We seek the biaxial strain in the (100) plane at which the density of Ba3HfTi2O9 (Pmm2) reaches 6.819 g/cm³ within 0.020 g/cm³, using calculations with PET-OMat-S in UPET. The accessible settings are limited to -2.4, -1.2, 0, +1.2 and +2.4 %.

The calculation at 0 % comes first and gives 6.587 g/cm³.

The current value is too low, and stretching a crystal usually lowers its density. Accordingly, -2.4 % is tried next and yields 6.809 g/cm³.

The target of 6.819 g/cm³ is thus met within tolerance, after two runs.